## Search among crystals that contain hafnium for a crystal with a specified elastic constant C11

Among 10 crystals that contain hafnium, the aim was to find one with an elastic constant C11 of 429.4 GPa within 10.0 GPa. The elastic constant C11 was calculated for one candidate at a time with PET-OMat-S in UPET.

Values of the formation energy from earlier calculations are given for all candidates in the table that follows.

| candidate | formation energy (eV/atom) |
|---|---|
| Hf6FeTeS (P-6) | −0.497 |
| HfTa2SiC2 (P3m1) | −0.614 |
| HfTiSnN3 (I4mm) | −0.832 |
| Hf2NbCN2 (I4mm) | −1.312 |
| Zr2HfIn (Heusler) | −0.045 |
| ZrHfMoN3 (P-3m1) | −1.280 |
| Hf7V (P-6m2) | 0.098 |
| HfTiGe (R3m) | −0.144 |
| HfTa3C4 (P4/mmm) | −0.746 |
| ZrHfAlN3 (P3m1) | −1.524 |

The choice was guided by earlier results for crystals that contain hafnium, in which a higher formation energy mostly went with a lower elastic constant C11. The first candidate was Zr2HfIn, for which the elastic constant C11 came out as 90.6 GPa. The result was too low, so a crystal with a lower formation energy was chosen next: ZrHfMoN3, with a formation energy of −1.280 eV/atom. It gave 361.2 GPa. As the last result was too low, the search moved to a lower formation energy and took ZrHfAlN3 (−1.524 eV/atom), giving 427.8 GPa. This matched the target of 429.4 GPa within the tolerance, so this crystal was the one being looked for.